The task is to find the strain along [0001] under uniaxial stress at which Al2GaInO6 (R3) has a band gap of 2.79 eV, to within 0.01 eV. The calculations use RPBE in the unnamed code. Only the following settings are available for runs: -2, -1, 0, +1 and +2 %.

The first run, at -2 %, gives 2.89 eV.

The result at the extreme setting exceeds the target, which leaves settings on a single side. Of these, 0 % is the next to run, and it returns 2.86 eV.

The change was in the right direction but too small. Going further, to +1 %, we find 2.83 eV.

Drawing a straight line through the last two results, we expect the target near +2.3 %. We run at +2 %, the closest setting available, and obtain 2.79 eV.

Since this is within the tolerance, the search is finished after four runs.